### Choosing one of the crystals that contain lead by its minimum direct gap

The question here was which of the 13 crystals that contain lead reaches a minimum direct gap of 1.905 eV to within 0.100 eV. I used r2SCAN in VASP and calculated the candidates one after the other.

Earlier calculations give the mean nearest-neighbour distance for every candidate. I list them below.

| candidate | structure | mean nearest-neighbour distance (Å) |
|---|---|---|
| Cs2PbSe3 | C2/m | 2.9422 |
| SnPb4S5 | Immm | 2.9552 |
| MgPbS2 | Pmmn | 2.6635 |
| GePbTeS | R3m | 2.8220 |
| MgSc2PbO6 | Imm2 | 2.0471 |
| SiPbO4 | I-4 | 1.7035 |
| Zr2SnPb3O9 | Cmmm | 2.1835 |
| Pb5Se3S2 | R-3m | 3.0314 |
| Pb2O3 | P2_1/c | 2.1875 |
| SrHf2PbO6 | P4/mmm | 2.2220 |
| HgPb2B2O6 | R-3m | 1.7120 |
| PbClF | P4/nmm | 2.7195 |
| Mg4PbSe2S3 | I4mm | 2.5878 |

My choice was guided by a trend in earlier results for crystals that contain lead: those with a larger mean nearest-neighbour distance mostly have a smaller minimum direct gap.

For Zr2SnPb3O9, the first candidate, I got a minimum direct gap of 3.071 eV.

Because the result was too high, I looked for a larger mean nearest-neighbour distance and chose MgPbS2 at 2.6635 Å. I got 1.868 eV.

This crystal matches the target of 1.905 eV within the tolerance, which ended my search.